Finding the share of Ge replaced by Sn that gives Ge (diamond) a chosen transverse speed of sound

Using PBE in the unnamed plane-wave code, we will search for the share of Ge replaced by Sn at which the transverse speed of sound of Ge (diamond) comes to 2.57 km/s, allowing a deviation of 0.05 km/s. Keep in mind that runs can only be done at the following settings: 0, 25, 50, 87.5 and 100 %.

At 100 %, the first run comes out at 1.96 km/s. With the first run at the end of the range and its value too low, the settings on one side are all that is left. The run with 50 % gives 2.34 km/s.

Next, we draw a straight line through the last two points. It meets the target near 20 %, so we run at 25 %, the closest setting, and get 2.56 km/s. Since this lies within the tolerance, no further runs are needed.